Finding the biaxial strain in its plane that gives ZrS2 (single layer) a chosen film height

The question here is at which biaxial strain in its plane the film height of ZrS2 (single layer) reaches 2.96 Å, within 0.01 Å. We answer it with SevenNet-l3i5 calculations in SevenNet 0.13.0. The available settings are limited to -1.5, -0.75, 0, +0.75 and +1.5 %.

The first run, at 0 %, gives 2.90 Å.

Since the value is too low and one run shows no direction, we add a run at -1.5 %. It comes out at 2.96 Å. This is close enough to the target, and no further runs are needed.